**Setting the minimum optical phonon frequency of ZrSnO4 (Cmmm) by biaxial strain in the (010) plane**

At what biaxial strain in the (010) plane does the minimum optical phonon frequency of ZrSnO4 (Cmmm) reach 100.01 cm⁻¹, within 2.00 cm⁻¹? Calculations with MACE-MPA-0 in MACE answer this. The choice of setting is limited to -3, -2, -1 and 0 %.

At 0 %, the result is 115.92 cm⁻¹. The value from the first run is too high. That run used an extreme setting, so every remaining setting lies on one side. We try -2 % next and get 99.86 cm⁻¹. That is within the tolerance, so no further run is needed. Total: two runs. Between the runs, interpolation gives about -1.98 % for exactly 100.01 cm⁻¹.